## Searching crystals that contain aluminium for a target bulk modulus

The bulk modulus should be 46.0 GPa, within 7.0 GPa. Candidates: 13 crystals that contain aluminium, calculated in turn with PET-OMAD-S+D3(BJ) in UPET.

From earlier calculations, the formation energy of each candidate is known:

| candidate | structure | formation energy (eV/atom) |
|---|---|---|
| Al2GaIn3Sb6 | Cm | 0.00 |
| Al2SbAs | P-4m2 | −0.17 |
| AlN | wurtzite | −1.55 |
| AlGa4Sb5 | R3m | −0.06 |
| AlGa5As4P2 | R3 | −0.31 |
| Al3Se2S | Cm | −0.69 |
| MgZn5Al4N8 | C2 | −0.65 |
| Al2SbAs | Ima2 | −0.16 |
| NaAlSi2N4 | I-4 | −1.17 |
| ScAl2GaN4 | P-42m | −1.32 |
| Al6GaAs6P | Imm2 | −0.36 |
| Sc2Al3InN6 | Amm2 | −1.32 |
| Al4Te2SeS | Cm | −0.46 |

For crystals that contain aluminium, earlier results link formation energy and bulk modulus: where the formation energy is higher, the bulk modulus is mostly lower. This sets the order of the search.

AlGa4Sb5 is calculated first and gives 53.6 GPa. Too high, so a crystal with a higher formation energy is next: Al2GaIn3Sb6 (formation energy 0.00 eV/atom). It gives 49.5 GPa. This crystal meets the target within the tolerance. The search stops here.